Cd3Te2Se (Imm2): setting the strain normal to the plane by biaxial strain in the (010) plane

For Cd3Te2Se (Imm2), runs with PBEsol in GPAW 26.7.0 search for the biaxial strain in the (010) plane that brings the strain normal to the plane to -1.42 %, within 0.10 %. At settings other than -1.5, -0.75, +0.75 and +1.5 %, no runs can be done.

With -0.75 % as the starting point, the value is 0.72 %. So far the result is too high. Because a crystal that is stretched in a plane usually gets thinner across it, the search turns to +0.75 %. The run there gives -0.71 %.

Drawing a straight line through the last two points puts the target near +1.49 %, so +1.5 % comes next and gives -1.38 %. The target of -1.42 % is met within the tolerance, and the search is complete after three runs.

Run log, in chronological order:

| strain (%) | normal strain (%) |
|---|---|
| -0.75 | 0.72 |
| 0.75 | -0.71 |
| 1.5 | -1.38 |